Calculations with PBEsol in VASP 6.6.1 are used to determine the strain along [1-100] under uniaxial stress at which the volume per atom of Zr3GaMo3Sn (R3) equals 18.06 Å³, within 0.01 Å³. It is assumed that runs are possible at 0, +0.75, +1.5 and +2.25 % and at no other settings.

The search is begun at 0 %, where 17.94 Å³ is found. It is known that stretching a crystal usually gives it more volume. With the current value too low, the setting is therefore moved to +0.75 %, and 17.98 Å³ is obtained. The linear estimate from the last two runs is about +2.25 %. Since +2.25 % is the nearest available setting, it is chosen, and it gives 18.07 Å³. This is within the tolerance, and the search is ended.

A summary of all runs is given in the following table, arranged in the order in which they were made.

| strain (%) | volume per atom (Å³) |
|---|---|
| 0 | 17.94 |
| 0.75 | 17.98 |
| 2.25 | 18.07 |